**A crystal with a chosen surface energy among films that contain tin**

This search covers 12 films that contain tin. The target surface energy is 0.78 J/m², within 0.03 J/m². Candidates are calculated one after the other with SevenNet-0 in SevenNet. The mean nearest-neighbour distance of every candidate is known from earlier calculations:

| candidate | crystal structure | film | mean nearest-neighbour distance (Å) |
|---|---|---|---|
| CuAu3Sn4(100) | C2/m | 16.1 Å | 2.72 |
| SnPb3Te3Se(110) | P4/mmm | 12.9 Å | 3.03 |
| CuAg2Sn(100) | Pmn2_1 | 9.2 Å | 2.82 |
| Si4Ge6SnPb(010) | Cm | 6.1 Å | 2.45 |
| Ni3Sn2Sb2(001) | C2/m | 10.4 Å | 2.55 |
| Sn2TeSe(11-20) | R-3m | 4.3 Å | 2.83 |
| BeSnP2(110) | I-42d | 7.6 Å | 2.24 |
| SnO2(100) | P4_2/nmc | 10.8 Å | 2.08 |
| Cd2SnO4(010) | Pbam | 10.0 Å | 2.13 |
| SnGeSiC(11-20) | R3m | 5.6 Å | 2.07 |
| GeSnO4(100) | Cmmm | 9.7 Å | 1.93 |
| SiSnC(11-20) | P3m1 | 5.5 Å | 1.99 |

Earlier results for films that contain tin show a trend. Those with a larger mean nearest-neighbour distance mostly have a lower surface energy. This guides the choice of candidates. Start with CuAu3Sn4(100). The run gives 0.49 J/m². Below the target. Next candidate: BeSnP2(110), with a smaller mean nearest-neighbour distance of 2.24 Å. Result: 0.72 J/m². A linear estimate places the target near a mean nearest-neighbour distance of 2.11 Å. The next candidate is Cd2SnO4(010) (2.13 Å), the closest of those remaining, with a result of 0.73 J/m². Too low. So the next candidate has a smaller mean nearest-neighbour distance. This is SnGeSiC(11-20), at 2.07 Å. Result: 0.68 J/m². This step went away from the target, although the rule of thumb said otherwise. So the mean nearest-neighbour distance does not explain everything. SnGeSiC(11-20) is set aside, and the search continues. With the value too low, the next choice is GeSnO4(100), whose mean nearest-neighbour distance of 1.93 Å is smaller. The calculation gives 1.02 J/m². A straight line through the last two results puts the target at a mean nearest-neighbour distance of about 2.03 Å. Closest among those left is SiSnC(11-20) (1.99 Å), which gives 0.81 J/m². This is the crystal we were looking for. No further candidate is needed.